Which of the crystals of space group Pmn2_1 has the desired transverse speed of sound?

Among 11 crystals of space group Pmn2_1, I looked for one with a transverse speed of sound of 2.767 km/s (within 0.090 km/s), calculating candidates one by one with r2SCAN in the unnamed plane-wave code.

From earlier calculations, the mean nearest-neighbour distance is already available for all candidates:

```
candidate   mean nearest-neighbour distance (Å)
TiWN                                       2.07
FeTeS                                      2.37
SiGe7                                      2.43
YScO3                                      2.17
WMoC                                       2.11
RuTeSe                                     2.52
CsRbPb2Cl6                                 2.95
Ge7C                                       2.24
LiAgCl2                                    2.41
NiPtSi2                                    2.35
PdPtSi2                                    2.42
```

Among crystals of space group Pmn2_1, a larger mean nearest-neighbour distance has generally gone together with a lower transverse speed of sound in earlier results. The selection here is guided accordingly.

The calculation for NiPtSi2, the first candidate, gives 2.970 km/s.

Since the result is above the target, I chose a crystal with a larger mean nearest-neighbour distance, namely PdPtSi2 (2.42 Å), which gave 2.775 km/s.

The result agrees with 2.767 km/s, which identifies this crystal as the one sought.